This search covers 13 crystals that contain lanthanum. The goal is a Young's modulus of 34 GPa within 7 GPa, and we calculate candidates one at a time using MACE-MPA-0 in MACE.

From earlier calculations, the mean nearest-neighbour distance is already known for every candidate:

| candidate | structure | mean nearest-neighbour distance (Å) |
|---|---|---|
| LaTi2AgO6 | P4/mmm | 2.1081 |
| LaCeTeO2 | I4mm | 2.5962 |
| Sr2LaRuO6 | R-3 | 2.1373 |
| La2TiSnO6 | R-3 | 2.1162 |
| La2AlRuO6 | R-3 | 2.0346 |
| LaLuSc2O6 | R3 | 2.1515 |
| LaAl2FeO6 | P4/mmm | 2.0172 |
| LaLu2AlO6 | Pmn2_1 | 1.9905 |
| LaYAl2O6 | P4/mmm | 2.0360 |
| La3Mg | Cu3Au type | 3.6367 |
| LaSm | R-3m | 3.6783 |
| La2Ga8Co | P4/mmm | 2.8440 |
| LaLuSc2O6 | P-3m1 | 2.1195 |

Past results for crystals that contain lanthanum point the way: a larger mean nearest-neighbour distance has mostly come with a lower Young's modulus, and the choice follows from that.

The search begins with LaTi2AgO6. Its Young's modulus is 216 GPa. The result is too high, so the next mean nearest-neighbour distance should be larger. La3Mg has 3.6367 Å. It gives 38 GPa. That fits the target of 34 GPa, so this crystal is the answer.